**Finding the biaxial strain in the (0001) plane that gives GaIn3O6 (R3) the wanted density**

At which biaxial strain in the (0001) plane does the density of GaIn3O6 (R3) reach 6.68 g/cm³, within 0.01 g/cm³? I answer this question with PBE calculations in VASP. For this question, I am limited to 0, +1, +2 and +3 %.

At +3 % the calculation gives 6.61 g/cm³.

My result is too low at this point. Since stretching a crystal usually lowers its density, the next setting should be +2 %. It gives 6.68 g/cm³. That is close enough to the target of 6.68 g/cm³, and I stop after two runs.